This section determines the biaxial strain in the (0001) plane at which the strain normal to the plane of Ni4Si3Ge (R3) equals -0.76 % to within 0.10 %, using PBE calculations in GPAW. Within the present scheme, calculations are possible exclusively at -1, -0.5, +0.5 and +1 %.

A first calculation at +0.5 % gives -0.55 %.

The current value is too high. It is known that a crystal that is stretched in a plane usually gets thinner across it. The search therefore moves to +1 %, which yields -1.09 %. Neither +0.5 % nor +1 % gives a result within the tolerance, although they are neighbouring settings and the target, -0.76 %, lies between their results. The closest result is -0.55 %, for +0.5 %. A linear estimate places the target at about +0.69 %.